# Finding a target longitudinal speed of sound within crystals that contain tungsten

Which of 15 crystals that contain tungsten has a longitudinal speed of sound of 6.1 km/s, within 0.1 km/s? Candidates are calculated one by one with SevenNet-0 in SevenNet. The volume per atom of every candidate is known from earlier calculations and listed below.

<table>
<tr><th>candidate</th><th>volume per atom (Å³)</th></tr>
<tr><td>WN (NiAs type)</td><td>10.31</td></tr>
<tr><td>Ni2W (Cmcm)</td><td>12.41</td></tr>
<tr><td>Ti2WSi2 (P4/mbm)</td><td>15.01</td></tr>
<tr><td>WMo3N4 (C2/m)</td><td>10.24</td></tr>
<tr><td>TaW2Mo (F-43m)</td><td>16.54</td></tr>
<tr><td>Nb3W3C2N4 (Cm)</td><td>10.83</td></tr>
<tr><td>WSiC2 (P-4m2)</td><td>11.52</td></tr>
<tr><td>ScCuW2O8 (P2)</td><td>11.93</td></tr>
<tr><td>TaNbW4 (F-43m)</td><td>17.50</td></tr>
<tr><td>TaW2Mo (P2/m)</td><td>16.61</td></tr>
<tr><td>ZrNbW2C4 (C2/m)</td><td>11.30</td></tr>
<tr><td>Ta2WCN2 (P3m1)</td><td>10.97</td></tr>
<tr><td>Ta2W3C5 (P-6m2)</td><td>11.06</td></tr>
<tr><td>Sr2WTeO8 (I-4)</td><td>15.45</td></tr>
<tr><td>TaW2Mo (P4/mmm)</td><td>16.49</td></tr>
</table>

In earlier results on crystals that contain tungsten, volumes per atom and longitudinal speeds of sound mostly move in opposite directions: a larger volume per atom, a lower longitudinal speed of sound. That guides the choice.

To begin, ScCuW2O8 was calculated. It gives 4.9 km/s. Below target, so WMo3N4 is chosen for its smaller volume per atom of 10.24 Å³. It yields 7.1 km/s. A straight line through the last two results puts the target at a volume per atom of about 11.01 Å³. Closest among those left is Ta2WCN2 (10.97 Å³), which gives 5.2 km/s. The last two points suggest, on a straight line, a volume per atom of about 10.62 Å³. With 10.83 Å³, Nb3W3C2N4 is the closest remaining choice, giving 4.9 km/s. Against the tendency, Nb3W3C2N4 landed further from the target. Clearly volume per atom alone does not decide. To bring the value up, the next candidate has a smaller volume per atom: WN (10.31 Å³). It returns 6.0 km/s. The search ends here, after five runs. This crystal is the one sought.